**Which of the crystals that contain mercury reaches the wanted formation energy**

This search goes through 10 crystals that contain mercury to find a formation energy of -0.62 eV/atom, within 0.02 eV/atom. One candidate is calculated at a time, using PET-OMAD-S+D3(BJ) in UPET.

Earlier calculations give the volume per atom for each candidate, as listed below.

```
candidate	structure	volume per atom (Å³)
Mg2Cd3Hg3S8	P222	23.625
HgAl2Se4	I-4	24.072
Zn2CdHg2Te5	Imm2	30.607
ZnHg2Te3	Imm2	31.021
Cd2Hg2Te3S	Pm	30.725
ZnCdHgS3	Imm2	22.260
ZnHgSe2	P3m1	24.645
Zn3CdHg2Te3Se3	P31m	27.191
MgBeHgS3	P3m1	19.814
Zn3Cd2HgTe3Se3	P31m	27.128
```

Earlier results for crystals that contain mercury show that those with a larger volume per atom mostly have a higher formation energy. This guides the choice of the next candidate.

The first candidate is MgBeHgS3. Its formation energy comes out as -0.86 eV/atom. Since the value is too low, Mg2Cd3Hg3S8 is chosen next for its larger volume per atom, 23.625 Å³. It gives -0.71 eV/atom. A straight line through the last two results reaches the target at a volume per atom near 25.912 Å³. Next is Zn3Cd2HgTe3Se3, closest at 27.128 Å³, which gives -0.30 eV/atom. By a linear estimate from the last two results, the target lies near a volume per atom of 24.394 Å³. The closest candidate left is ZnHgSe2 (24.645 Å³). It gives -0.34 eV/atom. Too high. The search moves to a smaller volume per atom and takes HgAl2Se4 (24.072 Å³). Its result is -0.61 eV/atom. This crystal is the one that was looked for, and the search ends after five runs.